Selection by density of states near the Fermi level among crystals that contain ruthenium

This entry records a search among 9 crystals that contain ruthenium for one with a density of states near the Fermi level of 0.50 states/eV per atom, to within 0.02 states/eV per atom. Candidates are calculated one after another using optB88-vdW in VASP. All calculations start from geometries relaxed with PBEsol. For all candidates, the mean atomic mass is available in advance. The values are as follows.

| candidate | mean atomic mass (u) |
|---|---|
| CaRuO3 (cubic perovskite) | 37.83 |
| CoNiRuSi6 (P3m1) | 43.02 |
| Nb2VRu3Si3 (Amm2) | 69.36 |
| Ni3RuSi2Ge2 (Pm) | 59.82 |
| Co3Pd2RuSi3 (Amm2) | 63.88 |
| BaRuO3 (cubic perovskite) | 57.28 |
| SrRuO3 (cubic perovskite) | 47.34 |
| Hf2VRu3Si3 (Amm2) | 88.38 |
| CoRuSi2 (P4/mmm) | 54.04 |

Earlier results for crystals that contain ruthenium show that those with a higher mean atomic mass mostly have a higher density of states near the Fermi level. This trend guides the choice of candidates here.

First, Co3Pd2RuSi3 was calculated, giving 0.87 states/eV per atom. As the value is too high, the search moved to a lower mean atomic mass, choosing CaRuO3 (37.83 u). The calculation gave 0.50 states/eV per atom. This identifies the crystal in question, and no further candidates were examined.